Target mean nearest-neighbour distance for TiO (P-62m): search over the share of Ti replaced by Zr

At which share of Ti replaced by Zr does the mean nearest-neighbour distance of TiO (P-62m) reach 2.00 Å, within 0.01 Å? We answer this with AM05 calculations in VASP. Runs are possible only at 0, 16.7, 50, 83.3 and 100 %.

At 16.7 %, the first run gives 2.05 Å. This lies above the target. A second setting, 83.3 %, is tried to find the direction. The result is 2.15 Å.

That moved away from the target. We switch to 0 % and get 2.00 Å. The value 2.00 Å at 0 % meets the target of 2.00 Å. This took three runs.